**Which of the crystals of space group I-4m2 came closest to the wanted effective hole mass**

Which of 10 crystals of space group I-4m2 had an effective hole mass of 0.121 mₑ, within 0.020 mₑ? To find out, we calculated the effective hole mass of one candidate at a time, using PBEsol in Quantum ESPRESSO 7.5.

Earlier calculations had given us the minimum direct gap for each candidate. The table below lists them.

```
candidate	minimum direct gap (eV)
SiGeSn2O8	1.66
AlGa4P5	1.45
Al2InSb3	0.77
Zn5TeSe4	0.99
Al3P2N	0.79
Al3Ga2In2Sb7	0.38
Si2C3	1.44
Zn2CdS3	1.55
Al2InSbAs2	0.62
Al3Ga2As4P	1.12
```

Our choice was guided by earlier results for crystals of space group I-4m2. In those, a larger minimum direct gap had mostly come with a larger effective hole mass. We started with Al3Ga2In2Sb7. Its effective hole mass was 0.069 mₑ. Too low. We moved to a crystal with a larger minimum direct gap and chose Al2InSbAs2, at 0.62 eV. Its result was 0.128 mₑ. That was close enough, and we had found the crystal we were after.